# Finding the biaxial strain in the (001) plane that gives AlGa2As3 (I-4m2) a chosen mean nearest-neighbour distance

The mean nearest-neighbour distance of AlGa2As3 (I-4m2) should come to 2.5029 Å, within 0.0010 Å. The question is which biaxial strain in the (001) plane achieves this. Runs with PBE in VASP 6.6.1 are used to find out. The search is limited to 0, +1, +2 and +3 %. Runs cannot be made at any other setting.

The search starts at 0 %. The result is 2.4845 Å.

The value so far is too low. It is known that stretching a crystal usually moves its atoms apart. The next setting is therefore +1 %. It gives 2.4937 Å.

A linear estimate from the last two runs points to about +2.0 %. The closest setting that can be used is +2 %. The result there is 2.5029 Å.

The target is met. The search ends here, after three runs.